The task is to find the biaxial strain in the (0001) plane that puts the mean nearest-neighbour distance of B2SbP (R3m) at 2.0510 Å, with a tolerance of 0.0010 Å. We calculate with MACE-MPA-0+D3(BJ), using MACE. The available settings are 0, +1, +2 and +3 %. There are no runs at any other setting.

First run, at 0 %: 2.0348 Å. We know that stretching a crystal usually moves its atoms apart. With the current value too low, that points to +2 %, and the run there gives 2.0509 Å. That is within the tolerance, so the search stops here.